Which of the crystals of two elements meets the volume per atom target

This search goes through 10 crystals of two elements, one at a time, until one shows a volume per atom of 13.2 Å³ within 0.5 Å³. Method: TPSS in VASP.

Known mean atomic mass of each candidate:

| candidate | structure | mean atomic mass (u) |
|---|---|---|
| VAu3 | Cu3Au type | 160 |
| AlSb | rock salt | 74 |
| NiSb | NiAs type | 90 |
| GeC | wurtzite | 42 |
| AlN | wurtzite | 20 |
| TiCo | CsCl type | 53 |
| TiFe | CsCl type | 52 |
| SrO | P6_3/mmc | 52 |
| InAs | rock salt | 95 |
| Ge2Sn3 | P4/mbm | 100 |

In crystals of two elements, mean atomic mass is a useful guide, since earlier results mostly pair a higher mean atomic mass with a larger volume per atom. The first candidate is TiFe. Its volume per atom comes out as 12.6 Å³. To raise the result, the next crystal has a higher mean atomic mass: TiCo, at 53 u. Its calculation gives 13.0 Å³. Close enough to 13.2 Å³, so this crystal is the one looked for.